The question is at which share of S replaced by Se the lattice parameter b of SnPb3S4 (Cmmm) reaches 12.295 Å, within 0.020 Å. Calculations with PBE in GPAW answer it. Values can be obtained at 0, 12.5, 50, 87.5 and 100 %, but not in between.

Starting at 50 %, the value is 12.126 Å. The result is too low, but one run cannot show which way to move. A second run at 87.5 % gives 12.291 Å. That is within the tolerance, so no further run is needed.